Calculations with PBEsol in the unnamed plane-wave code are used to find the biaxial strain in the (110) plane that brings the volume per atom of Mn3In2Re3C2 (P4mm) to 13.090 Å³, within 0.009 Å³. Calculations can be done at -0.5, 0, +0.5 and +1 % and at no other setting.

Starting at 0 %, the result is 13.022 Å³.

It is known that stretching a crystal usually gives it more volume. With the current value too low, the search continues at +0.5 %, which yields 13.090 Å³. This agrees with 13.090 Å³ to within the tolerance, and the search is complete.